We ask at which biaxial strain in the (0001) plane the volume per atom of ZnCdO2 (P3m1) reaches 14.318 Å³, within 0.020 Å³, and answer with PBE calculations in GPAW. We restrict the search to -1, 0, +1 and +2 %, since these are the only settings at which a run is possible.

The first run, at +2 %, gives 14.760 Å³. The last value is too high, and stretching a crystal usually gives it more volume. So we step to 0 %, where the calculation returns 14.465 Å³. If we draw a straight line through the last two results, it hits the target near -1.0 %. At -1 %, the nearest setting, we obtain 14.307 Å³. This result meets the target within the tolerance, and the search ends.

We now collect the runs above in one table, keeping the order in which they ran.

| strain (%) | volume per atom (Å³) |
|---|---|
| 2 | 14.760 |
| 0 | 14.465 |
| -1 | 14.307 |